Runs with PBEsol in ABINIT search for the biaxial strain in the (0001) plane that brings the strain normal to the plane of Al3InO6 (R3) to -0.6 %, within 0.1 %. The available settings are -2, -1, +1 and +2 %, and nothing in between can be run.

At +2 %, the first result is -1.2 %. Current value: too low. It is known that a crystal that is stretched in a plane usually gets thinner across it. Accordingly, -1 % comes next and gives 0.6 %. The last two results, joined by a straight line, point to about +1.0 %. At +1 %, the closest setting, the value is -0.6 %. That meets the target: +1 %, with -0.6 %, after three runs.